For RuSi (CsCl type), the biaxial strain in the (001) plane was sought at which the density equalled 8.23 g/cm³ to within 0.03 g/cm³. The density was calculated with PET-OMat-S using UPET 0.3.1. No settings other than -2, -1, 0, +1 and +2 % could be used for the runs.

The initial setting was 0 %, for which 8.47 g/cm³ was obtained. The current value was too high, and because stretching a crystal usually lowers its density, the search turned to the side this implied. At +2 % the result was 8.22 g/cm³. The value was within the tolerance, so the search concluded after two runs. Interpolating between the runs, the setting for precisely 8.23 g/cm³ was estimated at about +1.92 %.